We want the thickness of a hydrogen-capped film with (001) faces that brings the electron affinity of SiGe2 (Cmcm) to 3.986 eV, with a tolerance of 0.010 eV. To find it, we run calculations with PBE in GPAW at several settings. The available settings are limited to 6.6, 9.9, 13.1 and 16.4 Å.

As a starting point we take 6.6 Å, which gives 3.801 eV.

We began at one end of the range and got a value below the target. The search can only continue in one direction now. Trying 9.9 Å gives 3.926 eV.

The last step went the right way but not far enough, so we go further to 13.1 Å. This gives 3.983 eV.

That is close enough to the target of 3.986 eV, and we can stop.